Problem: at which biaxial strain in the (10-10) plane does the mean nearest-neighbour distance of HfTaC2 (R-3m) reach 2.234 Å, to within 0.002 Å? This is answered by calculations with PET-OMat-S in UPET. The available settings are -3, -2, -1 and 0 %. Runs cannot be performed anywhere else.

Run 1 at 0 %: 2.264 Å.

At present the value is too high. It is known that stretching a crystal usually moves its atoms apart, so the search moves to −2 %. This gives 2.235 Å.

The result agrees with the target of 2.234 Å within the tolerance, so no further runs are needed.